### Crystals that contain gallium: screening for a target band gap

Which of 10 crystals that contain gallium has a band gap of 0.664 eV, within 0.030 eV? We calculate the band gap one candidate at a time with PBEsol in Quantum ESPRESSO.

For each candidate, the formation energy is already known from earlier calculations:

| candidate | structure | formation energy (eV/atom) |
|---|---|---|
| GaIn2N3 | Cmcm | -0.0415 |
| Sr2TaGaO6 | Fm-3m | -2.8715 |
| Al2Ga2SbAs3 | Pm | -0.2975 |
| Al4GaIn5As6P4 | Pm | -0.2998 |
| GaIn5N6 | Cm | -0.1112 |
| Ga5P3N2 | Imm2 | -0.3215 |
| Y4GaSb | R-3m | -0.5036 |
| Al2Ga5Sb4P3 | R3m | -0.1957 |
| Ga5As4P | Cm | -0.3278 |
| AlGaIn2S5O | Cm | -0.8559 |

Among crystals that contain gallium, a higher formation energy mostly goes with a smaller band gap, according to earlier results. The search uses this to pick candidates. The first candidate is Al2Ga5Sb4P3, and its band gap comes out at 0.000 eV. Too low. We therefore turn to Y4GaSb, whose formation energy is lower at -0.5036 eV/atom, and obtain 0.000 eV. To bring the value up, we take AlGaIn2S5O, a crystal with a lower formation energy of -0.8559 eV/atom. The result is 0.675 eV. The result identifies this crystal as the one sought, which completes the search.